Work function screening of films with (100) faces against a target value

Using GPAW 26.7.0 with PBE, the work function is calculated for candidates from 11 films with (100) faces, one at a time, until one reaches 4.52 eV within 0.06 eV.

Earlier calculations give the following values of mean nearest-neighbour distance for the candidates.

| candidate | crystal structure | film | mean nearest-neighbour distance (Å) |
|---|---|---|---|
| VS(100) | Pnma | 11.7 Å | 2.3216 |
| BaAl2In2(100) | – | 9 Å, In at the surface | 2.9183 |
| WMoSi2Ge2(100) | C2/m | 16.2 Å | 2.6259 |
| TiAl4Cu(100) | P4/nmm | 6.0 Å | 2.5319 |
| NiSi(100) | Pmmn | 9.0 Å | 2.3192 |
| YMnAs2(100) | P4/nmm | 5.8 Å | 2.6191 |
| Mn3Al5Fe2Ge5(100) | – | 10 Å, Fe at the surface | 2.4880 |
| Na2Mn3Al5Ge5(100) | – | 10 Å, Na at the surface | 2.5865 |
| Ta6Ga7In2(100) | – | 10 Å, In at the surface | 2.7556 |
| Rh2SiGe(100) | Pmn2_1 | 9.6 Å | 2.4112 |
| Al2WMoSi2(100) | – | 8 Å, Al at the surface | 2.6073 |

Previous results show a tendency, within films with (100) faces, for a larger mean nearest-neighbour distance to go with a smaller work function. This informs the order in which candidates are examined.

First to be calculated is Na2Mn3Al5Ge5(100), with a work function of 2.22 eV.

The value falls short of the target, so the next candidate should have a smaller mean nearest-neighbour distance. NiSi(100), at 2.3192 Å, gives 4.77 eV.

Drawing a straight line through the two latest results gives a mean nearest-neighbour distance of about 2.3454 Å. VS(100), with 2.3216 Å, is the nearest of those remaining and gives 4.97 eV.

Contrary to expectation, VS(100) takes the value further from the target, which shows that the mean nearest-neighbour distance does not determine everything. The search goes on. With the value above the target, a candidate with a larger mean nearest-neighbour distance is needed, and Mn3Al5Fe2Ge5(100) (2.4880 Å) gives 4.51 eV.

This meets the target of 4.52 eV to within tolerance, and the search among the crystals ends.